Finding a crystal with the right bulk modulus among crystals that contain carbon

Here there are 12 crystals that contain carbon, and the goal is the one whose bulk modulus comes to 252.4 GPa, within 7.0 GPa. Each candidate is calculated separately with PET-MAD-S 1.6, using UPET.

Earlier calculations provide the formation energy for all of the candidates, collected in this table:

```
candidate          formation energy (eV/atom)
Zr6AlSiC4 (P-6m2)                       −0.92
GePb5C4 (R3m)                            1.26
Si2C (Cm)                                0.21
Hf2TaCN2 (Pm)                           −1.49
HfTi5CN5 (Cm)                           −1.85
TiNbSiC (R3m)                           −0.70
NbVPC (P-6m2)                           −0.83
ZrHf3SiCN2 (P1)                         −1.26
GeSnPb2C2 (Imm2)                         0.96
RuWC2 (P3m1)                             0.47
TaNb6C7 (R-3m)                          −0.70
ZrGeSn3C3 (R3m)                          0.56
```

What guides the choice is a trend in earlier results for crystals that contain carbon: where the formation energy is higher, the bulk modulus is mostly lower.

1. Our first pick is TiNbSiC. It comes out at 172.5 GPa.
2. The value is too low. The next choice is therefore HfTi5CN5, which has a lower formation energy of −1.85 eV/atom, and its result is 248.3 GPa.

That matches the target of 252.4 GPa, so this is the crystal the search was after.